To find, among 12 crystals that contain cadmium, the one with a minimum direct gap of 4.6 eV, within 0.1 eV, I calculated the candidates one by one using G0W0@PBE in VASP. Before these calculations, the structures were relaxed with PBE.

The table below lists the mean atomic mass of each candidate, which was already known.

```json
[
  {"candidate": "MgZn2CdO4", "structure": "P3m1", "mean atomic mass (u)": 41.43},
  {"candidate": "Cd2SeS", "structure": "P3m1", "mean atomic mass (u)": 83.96},
  {"candidate": "Zn2CdTe3", "structure": "P3m1", "mean atomic mass (u)": 104.33},
  {"candidate": "LiCdF3", "structure": "cubic perovskite", "mean atomic mass (u)": 35.27},
  {"candidate": "Cd2TeSe", "structure": "P-4m2", "mean atomic mass (u)": 107.85},
  {"candidate": "CdHF", "structure": "half-Heusler", "mean atomic mass (u)": 44.14},
  {"candidate": "Zn3CdSe2S2", "structure": "P3m1", "mean atomic mass (u)": 66.33},
  {"candidate": "CdHClO", "structure": "P6_3mc", "mean atomic mass (u)": 41.22},
  {"candidate": "CdPbTeSe", "structure": "P3m1", "mean atomic mass (u)": 131.55},
  {"candidate": "Zn3CdO4", "structure": "Cm", "mean atomic mass (u)": 46.57},
  {"candidate": "CdS", "structure": "rock salt", "mean atomic mass (u)": 72.23},
  {"candidate": "Mg3CdO4", "structure": "Pm-3m", "mean atomic mass (u)": 31.17}
]
```

Among crystals that contain cadmium, a higher mean atomic mass has mostly gone with a smaller minimum direct gap in earlier results, which helped decide which candidate to try.

1. I started with MgZn2CdO4, whose minimum direct gap came out at 1.2 eV.
2. To bring the value up, the next candidate needed a lower mean atomic mass, so I took Mg3CdO4 (31.17 u), which gave 4.6 eV.

That matches 4.6 eV, so this crystal is the one the search was after.